The question is which of 13 crystals that contain tellurium has an elastic constant C11 of 32 GPa, within 8 GPa. We calculate the elastic constant C11 one candidate at a time with SevenNet-l3i5 in SevenNet.

We already have the volume per atom of every candidate from earlier calculations. The table sums it up.

| candidate | volume per atom (Å³) |
|---|---|
| Sn4TeS7 (R3m) | 25.741 |
| MgMn2Te3 (P-3m1) | 25.198 |
| MnCdTe2 (R3m) | 34.148 |
| Ca2MgTeO6 (Fm-3m) | 12.263 |
| AlCdBiTe (R3m) | 34.932 |
| AlGaCdTe4 (I-4) | 33.888 |
| Na6Te2ClO8F (Fm-3m) | 17.805 |
| LuTeF (R-3m) | 23.545 |
| Mg6TeSO12 (R-3) | 10.731 |
| AlInTe2 (R-3m) | 29.332 |
| TaTeF2 (P4/mmm) | 22.879 |
| TaCuAg2Te4 (P-42m) | 32.506 |
| Zn4Te2SeS (P4/mmm) | 21.351 |

Within crystals that contain tellurium, the elastic constant C11 is mostly lower when the volume per atom is larger, based on earlier results. We lean on that here.

1. Starting with LuTeF, we get an elastic constant C11 of 94 GPa.
2. Since the value is too high, we try TaCuAg2Te4, which has a larger volume per atom of 32.506 Å³. Result: 24 GPa.

The search is done, since this crystal is the match. Total: two runs.